Setting the density of AlIn2Sb2As (P3m1) by adjusting the biaxial strain in the (0001) plane

I want the biaxial strain in the (0001) plane at which AlIn2Sb2As (P3m1) has a density of 5.121 g/cm³, to within 0.010 g/cm³. To find it, I run r2SCAN calculations in VASP. The settings available to me are 0, +1, +2 and +3 %, and nothing in between.

Starting at +2 %, I get 4.986 g/cm³. 0 % is the next setting I try, because the value is too low and stretching a crystal usually lowers its density. It yields 5.127 g/cm³. That is close enough to the target of 5.121 g/cm³, and I stop.